Task: find the biaxial strain in the (0001) plane at which the maximum atomic spin moment of CrTe (NiAs type) reaches 3.590 μB, within 0.006 μB. We answer this with LDA calculations in PySCF. The structures used here come from an earlier relaxation with PBEsol, which is another method. You can run the calculation at -3, -2, -1 and 0 %, but at no other setting.

The search starts at 0 %, with a result of 3.623 μB.
The result of the first run, at an end setting, is too high. This leaves settings on one side only. So -2 % is the next choice. It gives 3.572 μB.
A straight line through the last two runs reaches the target at about -1.3 %. The nearest available setting is -1 %. It gives 3.602 μB.
The search ends without a match. The results for -2 % and -1 % enclose 3.590 μB, but both miss the tolerance. We report -1 %, which gives 3.602 μB. A straight line between the two points gives roughly -1.4 %.